### Finding the biaxial strain in the (0001) plane that gives SiO2 (P3_221) a target volume per atom

The target is a volume per atom of 13.25 Å³ for SiO2 (P3_221), with a tolerance of 0.04 Å³. We vary the biaxial strain in the (0001) plane and compute each setting with RPBE in GPAW 26.7.0. We restrict the calculations to the settings -3, -2, -1 and 0 %, since the setup admits no others.

Starting at 0 %, we find 14.00 Å³. The current value is too high. Since stretching a crystal usually gives it more volume, the search moves to -1 %, which gives 13.73 Å³. A straight line through the two latest runs points to about -2.8 %. The closest available setting, -3 %, returns 13.25 Å³. With this result inside the tolerance around the target of 13.25 Å³, the search concludes after three runs.